In this example we search for a value of the strain along [0001] under uniaxial stress. At that value, the density of Ga3InO6 (R3) should be 6.82 g/cm³, give or take 0.01 g/cm³. We use PET-MAD-S 1.6+D3(BJ) in UPET for every run. Keep in mind that only a few settings are available. They are -2.25, -1.5, -0.75 and 0 %.

Our starting point is 0 %. There the calculation gives 6.79 g/cm³. The current value is too low. Here the physics helps, since stretching a crystal usually lowers its density. The next setting is therefore −0.75 %. It gives 6.82 g/cm³. That is what we wanted. The target of 6.82 g/cm³ is reached within the tolerance, and the search ends after two runs.